## Screening crystals of space group R3m for a target elastic constant C11

We search 17 crystals of space group R3m for an elastic constant C11 of 155.2 GPa, allowing 10.0 GPa. The candidates are calculated one after another with MACE-MPA-0, using MACE. For each candidate the mean nearest-neighbour distance is already known from earlier calculations:

| candidate | mean nearest-neighbour distance (Å) |
|---|---|
| Ni2MoSi3 | 2.34 |
| Hf4SeS7 | 2.56 |
| Al2In3As4P | 2.52 |
| Al3In2Sb4As | 2.68 |
| HfTiAl4C5 | 2.06 |
| CaAsCN | 1.71 |
| FeNi2Pd | 2.54 |
| Nb3Co7Mo3 | 2.48 |
| Cd2AgAuSb2 | 2.88 |
| Ti2Si3C5 | 1.95 |
| BaHfSe2 | 2.72 |
| Ga2In5As7 | 2.60 |
| In5Au2Sb7 | 2.80 |
| Ti5AlRuC3 | 2.24 |
| InTlP2 | 2.59 |
| Al5As2P3 | 2.40 |
| Sb7As | 2.84 |

The choice is guided by earlier results for crystals of space group R3m, in which a larger mean nearest-neighbour distance mostly comes with a lower elastic constant C11.

Our first choice is Ti2Si3C5, and its elastic constant C11 is 338.1 GPa. The value exceeds the target, which points to a crystal with a larger mean nearest-neighbour distance. Al5As2P3 has 2.40 Å, and its calculation gives 152.8 GPa. The search is therefore complete after two runs, and this crystal is the answer.